We want to find the share of Ti replaced by V at which TiFe (CsCl type) has a c-axis Drude plasma energy of 4.537 eV, with a tolerance of 0.090 eV. To do this, we run PBEsol calculations in VASP at several settings. Runs were not possible at arbitrary settings. We could use 0, 33.3, 66.7 and 100 % and no others.

Our first calculation is at 33.3 %. The result is 4.125 eV. The result lies below the target, but from a single run the right direction is unknown. A run at 100 % gives 5.645 eV. A straight line through the last two runs reaches the target at about 51 %. The nearest available setting is 66.7 %, which gives 4.591 eV. This meets the target within the tolerance, and the search stops here. All together, three runs were made.